For ZrN (NiAs type), we look for the strain along [0001] under uniaxial stress that brings the transverse strain to −0.11 %, allowing a tolerance of 0.02 %. Each run is a rev-vdW-DF2 calculation in CP2K 2026.2. For this question, results are available only for -1, -0.5, +0.5 and +1 %.

We start with −1 % and obtain 0.19 %. The result is too high. Physics helps with the next choice here: a crystal that is stretched in one direction usually shrinks across it. Following this, we move to +0.5 %, which gives −0.10 %. This value is close enough to the target, so the search is finished.